For ScTaGe2O6 (Fm-3m), the aim is to find the pressure at which the mean nearest-neighbour distance becomes 2.109 Å, within 0.003 Å. This was done with PBE, using CP2K 2026.2. Keep in mind that we can run it at 0, 4, 8, 12 and 16 GPa, and at no other setting.

The first setting tried was 0 GPa, and it gave 2.148 Å. Up to now the value is too high. It is known that pressure usually brings the atoms closer together. Following that, the search moves on to 4 GPa, where the result is 2.134 Å. A straight line through the last two runs reaches the target at about 11.1 GPa. The nearest setting available is 12 GPa, which gave 2.109 Å. This result is close enough to 2.109 Å, so no further runs are needed. The search took three runs in total.